Which of the crystals of space group P1 has the wanted band gap?

Which of these 16 crystals of space group P1 has a band gap of 3.33 eV, within 0.10 eV? To answer that, the candidates were calculated one at a time with PBEsol in the unnamed plane-wave code.

Here is the formation energy of each candidate, taken from earlier calculations:

| candidate | formation energy (eV/atom) |
|---|---|
| Zn10TeSe3S6 | −0.722 |
| ScInSiGeO7 | −2.455 |
| BeCu2GeTe3Se | −0.176 |
| TiGe3N4O2 | −0.907 |
| ScAlGa4In2O12 | −2.107 |
| Al3Ga2InAs2P4 | −0.415 |
| ZnCdHgTe3 | −0.304 |
| CsK3Tl4O4 | −0.973 |
| Hf3Si4GeO16 | −2.829 |
| ZnCu2GeTe2Se2 | −0.229 |
| ScAlGa4In2Se12 | −0.629 |
| YAl6GaIn4N12 | −0.836 |
| Al2GaIn3As4P2 | −0.306 |
| Si8Ge3Sn | 0.038 |
| ScAlGa4In2S12 | −0.797 |
| ZrHf2Si3N8 | −1.223 |

For crystals of space group P1, earlier results suggest a trend: the formation energy and the band gap tend to move in opposite directions, so those with a higher formation energy mostly have a smaller band gap. This guides which one to pick.

For the first run I took Al2GaIn3As4P2, and the result is 0.66 eV.

This is less than the target, which points toward a lower formation energy. ScInSiGeO7, with −2.455 eV/atom, gives 3.33 eV.

This is close enough to the target of 3.33 eV, so the search ends here, after two runs.